### Biaxial strain in the (0001) plane as a handle on the density of BiSe (P-3m1)

For BiSe (P-3m1), we want the biaxial strain in the (0001) plane that gives a density of 8.210 g/cm³ within 0.010 g/cm³. Calculations with PBE+D3(BJ) in VASP 6.6.1 settle this. The set of possible settings is limited to -4.5, -3, -1.5 and 0 %.

The first run, at -1.5 %, gives 8.306 g/cm³.

The value so far is too high. Since stretching a crystal usually lowers its density, the next run uses 0 %, which gives 8.212 g/cm³.

At 0 %, the result of 8.212 g/cm³ meets the target of 8.210 g/cm³, after two runs.